The task in this exercise is to find the biaxial strain in the (001) plane that brings the volume per atom of InCuSe2 (I-42d) to 24.28 Å³, to within 0.02 Å³, using PBEsol as implemented in VASP 6.6.1. Calculations are available only at the following settings: 0, +1, +2 and +3 %.

At 0 %, the first result is 24.13 Å³. So far the result is too low. We know that stretching a crystal usually gives it more volume. Following that, the next run uses +2 % and yields 24.43 Å³.

Drawing a straight line through the last two points gives an estimate of about +1.0 %. We run the nearest setting, +1 %, and get 24.28 Å³. We have reached the target of 24.28 Å³ within the tolerance, so we stop.